We look for the pressure that brings the density of NbC (rock salt) to 7.903 g/cm³, within 0.007 g/cm³, using PBEsol calculations in SIESTA. Only the settings 0, 1.5, 3 and 6 GPa are available for calculation.

The search opens at 0 GPa with a result of 7.871 g/cm³.

The value so far is too low. Since pressure raises the density, the next run moves to 1.5 GPa, which gives 7.907 g/cm³.

That meets the target of 7.903 g/cm³ within the tolerance, so no further runs are needed.